**The density of Zr3HfO8 (I-42m) as a function of share of Zr replaced by Ti, and where it meets the target**

The aim here is a density of 6.3 g/cm³ for Zr3HfO8 (I-42m), accurate to 0.1 g/cm³, and the setting to vary is the share of Zr replaced by Ti. All runs use PBEsol in VASP 6.6.1. We should keep in mind that runs can only be made at the following settings: 0, 33.3, 66.7 and 100 %.

Starting at 66.7 %, we find 6.5 g/cm³. We are too high, but one run does not show which direction lowers the value. A second run at 0 % gives 7.3 g/cm³. The last step went the wrong way, so we try 100 %, on the other side. This gives 6.2 g/cm³. The result is close enough to the target of 6.3 g/cm³, and no further runs are needed. Interpolated between the runs, the exact value of 6.3 g/cm³ would lie near 88.9 %.